Matching a set volume per atom across crystals that contain germanium

Candidates are calculated one after another until one has a volume per atom of 23.9 Å³, within 0.7 Å³. The pool holds 14 crystals that contain germanium. The method is PBE in the unnamed code. For each candidate, the mean atomic mass is known in advance:

```
candidate,structure,mean atomic mass (u)
SiGeS3,Amm2,39.38
PtGe5,P4/mmm,93.04
Ge2TeO3,P4/mmm,53.48
TaRuGe3,P6/mmm,99.98
Ge2Sb,I4_1/amd,89.01
Ge7Sn,P6_3mc,78.39
Al2Ge3B3N,P4/mmm,35.37
GeO2,rutile,34.88
SiGe3,P-4m2,61.49
CuGe,CsCl type,68.09
ZnGe2N2,P-6m2,47.73
Si4Ge,P6_3/mmc,36.99
LiGe6As8,Fm-3m,69.47
Be5GeN2,P3m1,18.21
```

For crystals that contain germanium, the mean atomic mass and the volume per atom tend to rise together. A higher mean atomic mass usually means a larger volume per atom. The search uses this pattern. For SiGe3, the first candidate, the volume per atom is 22.9 Å³. The target is higher. Hence CuGe is tried, whose mean atomic mass is higher at 68.09 u. Its value is 15.3 Å³. The result for CuGe moved away from the target. This runs against the rule of thumb. So the mean atomic mass is not all that counts. The search goes on. A result that is too low calls for a higher mean atomic mass. The candidate PtGe5 has 93.04 u. It yields 20.3 Å³. The result falls short. Next comes TaRuGe3, with a higher mean atomic mass of 99.98 u. The calculation gives 23.9 Å³. With this result the search is complete after four runs. This crystal is the answer.